At which pressure does the volume per atom of CrAl3O6 (R3) come to 8.582 Å³, within 0.009 Å³? This is determined here with rigid-ion Morse calculations carried out in LAMMPS. The calculations are possible at the settings 0, 1.5, 3 and 6 GPa and at no others.

The initial run is made at 0 GPa and gives 8.680 Å³. Pressure lowers the volume per atom, as is known from physics. With the current value too high, this fixes the side on which the next setting lies, and 3 GPa was therefore run. Its result was 8.584 Å³. The value now agrees with the target of 8.582 Å³ within the tolerance, and the search is complete after two runs.